I wanted to find the thickness of a film with (010) faces at which the surface energy of Si3Ge3SnC (Cm) reaches 0.922 J/m², within 0.010 J/m², using PBEsol calculations in SIESTA 5.4.2. In this setup, runs are possible only at 3.8, 5.8, 7.7 and 9.6 Å.

I began with a run at 7.7 Å, which gave 1.195 J/m².
The value is above the target. To find the direction, I tried 3.8 Å, which gave 0.924 J/m².
The result lies within the tolerance of the target, so no further runs are needed.